## Finding the biaxial strain in the (0001) plane at which WMo3S8 (P-6m2) reaches a given density

At what biaxial strain in the (0001) plane does the density of WMo3S8 (P-6m2) reach 5.467 g/cm³, to within 0.010 g/cm³? We answer this with calculations using rVV10 in the unnamed code. Runs are available only at -2.4, -1.6, -0.8 and 0 %, and no intermediate settings may be used.

We begin at 0 % and obtain 5.431 g/cm³. At this stage the value is too low. It is known that stretching a crystal usually lowers its density, and so the setting -1.6 % should bring the value closer to the target. The run gives 5.568 g/cm³. Since the target falls between the values at -1.6 % and 0 %, we try -0.8 %, a setting in between, and obtain 5.499 g/cm³. The settings -0.8 % and 0 % are neighbours among those available, and the target of 5.467 g/cm³ lies between their results, yet neither result falls within the tolerance. The closer of the two is -0.8 %, with 5.499 g/cm³. A straight line drawn between the two results would reach the target at about -0.42 %.